**Step by step: reaching a chosen energy above the undeformed crystal in ZnSiP2 (chalcopyrite) by changing the uniaxial strain along z**

At which uniaxial strain along z does the energy above the undeformed crystal of ZnSiP2 (chalcopyrite) reach 4.4 meV/atom, within 0.4 meV/atom? We answer this with calculations using PBEsol in the unnamed code. Runs are available at -3, -2.25, -1.5 and -0.75 % and at no other settings.

To begin, we try -1.5 %. The result is 1.9 meV/atom. It helps to recall that the energy rises as the crystal is deformed further. With the value too low, this points us toward -3 %, which gives 7.6 meV/atom. The runs at -3 % and -1.5 % fall on either side of the target. We therefore try -2.25 %, which lies between them, and get 4.3 meV/atom. With 4.3 meV/atom at -2.25 %, the target is met, and the search is done after three runs.